## Locating the strain along [100] under uniaxial stress at which SiO2 (I4/mmm) reached the desired volume per atom

For SiO2 (I4/mmm), the aim was to find the strain along [100] under uniaxial stress at which the volume per atom came to 16.69 Å³, to within 0.01 Å³. This was done by calculations with non-SCC DFTB, using DFTB+ 25.1. Calculations could be performed at -3, -2, -1 and 0 %, and at these settings alone.

The search began at −2 %, where the value came out at 16.55 Å³.

So far the result had been too low. It is known that stretching a crystal usually gives it more volume. The search therefore moved to −1 %, and this gave 16.64 Å³.

The last two runs, joined by a straight line, pointed to about −0.4 %. The next run was therefore made at 0 %, the nearest setting available, and gave 16.68 Å³.

With this value inside the tolerance, the search was complete after three runs.